The question here is at which strain along [100] under uniaxial stress the minimum direct gap of Si3SnC4 (Amm2) reaches 2.028 eV, within 0.006 eV. I answer it with calculations using HSE06@PBE in GPAW 26.7.0. All structures had first been relaxed using PBEsol. The calculations can be set up at -1.6, -0.8, 0, +0.8 and +1.6 %, and at no other settings.

Starting at +1.6 %, the calculation gives 2.153 eV. The starting point was the extreme setting, and the value it produced was too high. Because no setting lies further out, the remaining candidates are all on one side. Running +0.8 % gives 2.136 eV. The last step went the right way but not far enough, so the next run is at 0 %. It gives 2.108 eV. A straight line through the last two runs reaches the target at about −2.29 %. The nearest available setting is −1.6 %, which gives 2.026 eV. That meets the target: at −1.6 % the value is 2.026 eV, close enough to 2.028 eV. The search took four runs.